## Finding the strain along [11-20] under uniaxial stress that gives WSeS (P-3m1) the density we want

We want the strain along [11-20] under uniaxial stress at which the density of WSeS (P-3m1) reaches 8.853 g/cm³, within 0.009 g/cm³, and we find it with PBE+D3(BJ) calculations in GPAW 26.7.0. Here the calculations cover -1, 0, +1 and +2 % and no other settings.

We start at 0 % and get 8.787 g/cm³.

Right now we are too low. Here the physics helps: stretching a crystal usually lowers its density. That points us to -1 %, which gives 8.847 g/cm³. That is within the tolerance, so we stop here after two runs.